To find the biaxial strain in the (110) plane that brings the density of BaNiPdAs2 (I-4m2) to 6.99 g/cm³, within a tolerance of 0.01 g/cm³, a sequence of MACE-MPA-0 calculations was run with MACE. Because runs can be performed only at -1, -0.5, 0, +0.5 and +1 %, the discussion that follows is confined to these settings.

At 0 %, the initial calculation yields 6.95 g/cm³.

The result so far was too low, and since stretching a crystal usually lowers its density, the next run used -0.5 %, which gave 6.99 g/cm³. This value is within the tolerance of the target, so no further runs were needed, and the search was complete after two runs.